### Screening of crystals of space group I-4m2 for a target band gap

From 12 crystals of space group I-4m2, a crystal with a band gap of 1.350 eV, within 0.200 eV, was sought. Each candidate was calculated individually with LDA in PySCF 2.15.1. Prior to these calculations, the structures were relaxed with r2SCAN.

The mean atomic mass was already known for every candidate and is listed below.

```
candidate  mean atomic mass (u)
Zr2SiGeO8                 34.26
Al3SbAs2                  58.76
Si4SnC5                   29.11
Sc2AsPO8                  26.98
Ge4SnC5                   46.93
GeSb2Te4                 118.08
Al3As2P                   43.63
In3AsP2                   80.22
GeBi2Te4                 143.00
AlSb                      74.37
In3SbP2                   88.03
ZrBN2Cl                   33.10
```

Candidates were selected using the trend found earlier for crystals of space group I-4m2: a higher mean atomic mass mostly came with a smaller band gap.

The initial candidate, Zr2SiGeO8, gave a band gap of 4.437 eV. Since the value exceeded the target, the next candidate had a higher mean atomic mass. This was GeSb2Te4 (118.08 u), which gave 0.000 eV. According to a linear estimate, the target corresponded to a mean atomic mass of about 92.58 u. The next candidate was In3SbP2 (88.03 u), which gave 0.000 eV. As the last result was too low, the search moved to a lower mean atomic mass and took Al3SbAs2 (58.76 u), giving 1.124 eV. From the last two results, a straight line indicated a mean atomic mass of about 52.87 u. Of the crystals not yet calculated, Ge4SnC5 (46.93 u) was closest and gave 1.514 eV. With this result, the crystal that was looked for had been found.